The goal is a lattice parameter c of 5.5465 Å for HfNbN2 (P-6m2), within 0.0008 Å, by adjusting the share of Hf replaced by Zr. The runs below were done with r2SCAN in the unnamed plane-wave code. Only the following settings can be run: 0, 25, 50, 75 and 100 %.

I started at 100 %, which gives 5.5647 Å. The first run used a setting at one end of the range, and its value came out too high. That leaves only the settings on one side, so the next run uses 75 %. It gives 5.5589 Å. The linear estimate from the last two runs is about 22 %. The nearest setting I can use is 25 %, and it gives 5.5491 Å. Fitting a straight line to the last two runs gives roughly 12 %. Taking the nearest available setting, 0 %, the result is 5.5450 Å. The neighbouring settings 0 % and 25 % give results on either side of 5.5465 Å, but both miss the tolerance, and there is nothing in between to try. The better of the two is 0 %, with 5.5450 Å. Linear interpolation between them suggests the target would be reached at about 9 %.